In this exercise, the share of Ga replaced by In is varied until the volume per atom of AlGaAsP (R3m) lies within 0.100 Å³ of 21.918 Å³. The volume per atom is calculated with revPBE+D3(BJ) in VASP 6.6.1. The settings that can be run are 0, 33.3, 66.7 and 100 %, and nothing in between.

At 0 %, the first run gives 21.141 Å³.

Since the starting setting was an extreme one and its result came out too low, the search can only move in one direction. Trying 33.3 % gives 21.953 Å³. That is close enough to 21.918 Å³ to lie within the tolerance, so the search stops after two runs.